We want the band gap of Ga4Se3S (P3m1) to come to 1.596 eV, give or take 0.030 eV, by changing the biaxial strain in the (0001) plane. Each run is a calculation with r2SCAN+rVV10 in VASP. Before these calculations, the structures were relaxed with a different method, r2SCAN+D3(BJ). Only the following settings are available for runs: -4.5, -3, -1.5 and 0 %.

The first run, at -4.5 %, gives 1.924 eV.

The result at the extreme setting exceeds the target, which leaves settings on a single side. Of these, -3 % is the next to run, and it returns 1.762 eV.

Drawing a straight line through the last two results, we expect the target near -1.5 %. We run at -1.5 %, the closest setting available, and obtain 1.607 eV.

The value falls within the tolerance, so no further runs are needed. In all, the search took three runs.

The runs discussed so far are summarised below, in the sequence in which they were performed.

| strain (%) | band gap (eV) |
|---|---|
| -4.5 | 1.924 |
| -3 | 1.762 |
| -1.5 | 1.607 |